This search looks for an effective electron mass of 0.16 mₑ, within 0.02 mₑ, among 10 crystals of three elements. Each candidate is calculated in turn with PBE+SOC in SIESTA. We used structures relaxed previously with PBE.

The table gives the band gap of the candidates, taken from earlier calculations.

```
candidate	band gap (eV)
Be2Cd3S5 (R3m)	1.749
Cd4SeS3 (R3m)	0.696
KAlF4 (I-4m2)	6.364
Al4Sb3As (P-43m)	0.661
AlGa3O6 (Cm)	2.336
HgSO4 (F-43m)	1.844
SiPbO3 (cubic perovskite)	1.159
Zn4SeS3 (R3m)	1.571
GaB3P4 (P-43m)	0.409
KScF4 (I-4m2)	6.046
```

Earlier results for crystals of three elements show that a larger band gap mostly goes with a larger effective electron mass. This trend guides the choice of candidates.

Be2Cd3S5 is calculated first. The result is 0.20 mₑ. Since the value is above the target, we try Zn4SeS3, with a smaller band gap of 1.571 eV. This gives 0.15 mₑ. This crystal is therefore the one sought, and the search ends.